Tuning the volume per atom of Li3Sb (Fm-3m) by strain along [110] under uniaxial stress

The question addressed is which strain along [110] under uniaxial stress gives Li3Sb (Fm-3m) a volume per atom of 17.57 Å³ to within 0.02 Å³. The answer comes from a series of PBE calculations in CP2K 2026.2. Runs are possible only at the following settings: -1.6, -0.8, 0, +0.8 and +1.6 %.

The search begins at 0 %, where the calculation gives 17.67 Å³.

The value obtained so far is too high. Because stretching a crystal usually gives it more volume, the search moves to -0.8 %, which gives 17.58 Å³. This result lies within the tolerance around the target of 17.57 Å³, so the search stops here after two runs.